### Choosing among crystals that contain zinc by effective electron mass

Among 16 crystals that contain zinc, which one has an effective electron mass of 0.428 mₑ, to within 0.030 mₑ? Each candidate is calculated in turn with optB88-vdW, using SIESTA.

The table below lists the minimum direct gap of every candidate, taken from earlier calculations.

```
candidate	structure	minimum direct gap (eV)
ZnAl4CdO8	F-43m	3.20
Mg2Zn3O5	Imm2	1.61
Zn6Te2Se3S	P3m1	0.38
Zn4TeSe3	R3m	0.44
Mg2ZnO3	I4/mmm	3.27
ZnCdSe2	P-3m1	0.86
MgZn5O6	R3	1.34
MgZnO2	P-4m2	2.06
ZnGeN2	R-3m	0.75
Zn2CdSnO4	Pm	1.45
Zn6Se5S	R3	1.31
ZnSiN2	R-3m	2.78
Zn6Se5S	Cm	1.24
Zn5SeS4	I-4m2	1.81
ZnPb2F6	I4/mmm	4.39
Zn2InPN4	I-4	1.87
```

Previous work on crystals that contain zinc shows that a larger minimum direct gap mostly comes with a larger effective electron mass, which gives us a sensible order in which to try the candidates. The first candidate is Zn6Se5S (R3), whose effective electron mass comes out at 0.102 mₑ. This is too low, so the next candidate should have a larger minimum direct gap: ZnSiN2, with 2.78 eV. It gives 0.422 mₑ. This crystal meets the requirement, so no further candidates need to be checked.